# Screening crystals of space group C2/c for a target maximum zone-centre phonon frequency without LO shift

The aim is to find which of 8 crystals of space group C2/c has a maximum zone-centre phonon frequency without LO shift of 745.7 cm⁻¹, within 20.0 cm⁻¹. The maximum zone-centre phonon frequency without LO shift is calculated with PBEsol in Quantum ESPRESSO, one candidate at a time.

The mean atomic mass of each candidate is known beforehand and appears in the table below.

```
candidate  mean atomic mass (u)
Mg3Al2N4                  20.32
MgC2                      16.11
Si2SnO6                   30.10
NbAlO4                    30.65
Li2ZrO3                   25.52
SiO2                      20.03
BiO2                      80.33
Na3BS3                    25.14
```

Among crystals of space group C2/c, a higher mean atomic mass has mostly gone together with a lower maximum zone-centre phonon frequency without LO shift in earlier results, and the search uses this as a guide.

The first candidate is Si2SnO6, and its maximum zone-centre phonon frequency without LO shift comes out as 1094.9 cm⁻¹.

The value is above the target. The next candidate therefore has a higher mean atomic mass: NbAlO4, at 30.65 u, gives 781.8 cm⁻¹.

The result lies above the target, so the next choice is BiO2, with a higher mean atomic mass of 80.33 u. This gives 630.9 cm⁻¹.

After three runs, the search ends without a match. The results so far, taken together with the rule that guided the search, indicate that the wanted crystal should have a mean atomic mass between 30.65 u and 80.33 u. None of the untried candidates falls in that range, however. The closest result was that of NbAlO4, at 781.8 cm⁻¹.